The minimum direct gap of crystals that contain germanium: selecting a candidate with a desired value

Which of 11 crystals that contain germanium has a minimum direct gap of 2.820 eV, to within 0.100 eV? To answer this, the minimum direct gap is calculated with SCAN in VASP 6.6.1 for one candidate at a time. The geometries were not optimised in this step, having previously been relaxed with PBE. The following table lists the candidates together with their known mean atomic mass.

| candidate | structure | mean atomic mass (u) |
|---|---|---|
| Si2Ge3 | R3m | 55 |
| Ge2SnO6 | C222 | 40 |
| Hf3GeO8 | P2/m | 61 |
| GeO2 | Cc | 35 |
| HfSiGeTe6 | P2 | 116 |
| SiGe2SnO8 | Pmmm | 35 |
| Si4Ge3Sn | R3m | 56 |
| Ge4SnTe4S | R3m | 95 |
| Si5Ge | Imm2 | 36 |
| GeSnO4 | P2/c | 43 |
| ZrSiGeO6 | P2 | 32 |

Previous results for crystals that contain germanium indicate that the minimum direct gap is mostly smaller where the mean atomic mass is higher. This relation informs the selection.

The first calculation, for GeSnO4, gives a minimum direct gap of 1.712 eV.

Since the value falls short of the target, the next candidate should have a lower mean atomic mass. The choice falls on ZrSiGeO6 (32 u), which gives 5.067 eV.

A linear estimate from the last two results suggests a mean atomic mass of roughly 39 u. Among the candidates left, Ge2SnO6 (40 u) is nearest, and its calculation yields 2.857 eV.

Accordingly, this is the crystal that was looked for, and no further candidates need be examined.